### Searching crystals that contain chlorine for a target effective electron mass

Here I try to find, out of 11 crystals that contain chlorine, one whose effective electron mass is 0.508 mₑ within 0.010 mₑ. Each candidate is calculated separately with LDA in CP2K. Before these calculations, the structures were relaxed with PBEsol. Earlier calculations provide the minimum direct gap for each candidate, as follows.

```
candidate	structure	minimum direct gap (eV)
Ca2SbCl	P3m1	1.277
K2BrClO6	R3m	4.198
Cs2SnCl6	Fm-3m	2.388
Mg2Ge2N3Cl3	R3	1.730
Cu2BrCl	Pmc2_1	0.406
Cs2AgSbCl6	Fm-3m	2.152
NaAgCl2	P4/mmm	3.079
Cs2Tl2I3Cl3	R3m	0.834
Cs2Sn2Br3Cl3	P4mm	0.737
Cs4MgAs2Cl12	R-3m	3.021
CaH12Cl2O6	P321	5.380
```

I chose candidates with this in mind: among crystals that contain chlorine, earlier results show that the effective electron mass is mostly larger where the minimum direct gap is larger. I start with Cs4MgAs2Cl12, whose effective electron mass comes out at 0.527 mₑ. Since the value is above the target, I choose Cs2SnCl6, whose minimum direct gap is smaller at 2.388 eV. Its result is 0.513 mₑ. It matches the target of 0.508 mₑ, so the search ends with this crystal.